Out of 12 films with (101) faces that contain oxygen, which one has an ionisation energy of 8.14 eV (within 0.20 eV)? To find out, we calculated the ionisation energy for the candidates one after the other, using HSE06 in the unnamed code. We start from the mean nearest-neighbour distances of the candidates, which were calculated before:

| candidate | crystal structure | film | mean nearest-neighbour distance (Å) |
|---|---|---|---|
| YVO4(101) | I4_1/a | 13.7 Å | 1.79 |
| CaWO4(101) | I4_1/a | 9.5 Å | 1.87 |
| BiVO4(101) | I4_1/a | 4.7 Å | 1.76 |
| BeO(101) | P4_2/mnm | 9.3 Å | 1.56 |
| Sr3Al2O6(101) | I4/mmm | 3.7 Å | 1.99 |
| ScVO4(101) | I4_1/a | 8.8 Å | 1.76 |
| Ba3Lu2O6(101) | I4/mmm | 12.6 Å | 2.25 |
| GeO2(101) | P4_12_12 | 12.3 Å | 1.76 |
| SiO2(101) | rutile | 9.0 Å | 1.67 |
| HfGeO4(101) | I4_1/a | 13.2 Å | 1.81 |
| TiO2(101) | I4_1/amd | 7.0 Å | 1.84 |
| LaZnPO(101) | P4/nmm | 7.3 Å | 2.33 |

Previous results for films with (101) faces that contain oxygen suggest that the mean nearest-neighbour distance and the ionisation energy tend to move in opposite directions: a larger mean nearest-neighbour distance mostly means a lower ionisation energy. We let this guide our choice.

The first candidate is ScVO4(101), and its ionisation energy comes out as 7.48 eV.

The value is below the target, so we picked SiO2(101), which has a smaller mean nearest-neighbour distance (1.67 Å). Its result is 8.14 eV.

So this is the crystal we were looking for.